Out of 13 point defects in crystals that contain sulfur, we want one whose change in volume per atom comes to 1.24 %, with a tolerance of 0.10 %. The change in volume per atom is computed with MACE-MPA-0+D3(BJ) in MACE, one candidate after another.

The table below lists the distance to the site's neighbours of each candidate, taken from earlier calculations.

```
candidate,crystal structure,defect,mean distance to neighbours (Å)
GaInSeS,P3m1,25% Sb,2.683
Sb2AsS2,C2/m,"Si-doped, cell of 30 atoms",2.582
Mo2SeS3,Pmn2_1,12.5% Sb,2.606
ZrSnSe3S,P3m1,"Al-doped, cell of 24 atoms",2.582
ZnHgTeS,Pmm2,"As-doped, cell of 32 atoms",2.487
Cd5SeS4,Cm,"Mn-doped, cell of 30 atoms",2.457
Y2CdS4,spinel,"In-doped, cell of 28 atoms",2.523
Al4TeSe2S,P3m1,"Zn-doped, +0.75% biaxial strain in the (0001) plane, cell of 32 atoms",2.491
SnS2,P6_3mc,"Cl-doped, cell of 24 atoms",2.748
Ga2In2Se3S,P3m1,25% Cd,2.615
Sn4SeS7,Pm,"N-doped, cell of 24 atoms",2.201
Sb2Te2S,R3m,12.5% As,2.736
Hf2SeS3,P3m1,"Nb-doped, −1.5% biaxial strain in the (0001) plane, cell of 24 atoms",2.510
```

The choice is guided by what earlier results show for point defects in crystals that contain sulfur: where the distance to the site's neighbours is larger, the change in volume per atom is mostly larger as well.

The first candidate is As-doped ZnHgTeS, and its change in volume per atom comes out as -1.45 %.

We are below the target. The next crystal, Cl-doped SnS2, has a larger distance to the site's neighbours (2.748 Å) and gives 1.17 %.

This is the one we were looking for, found after two runs.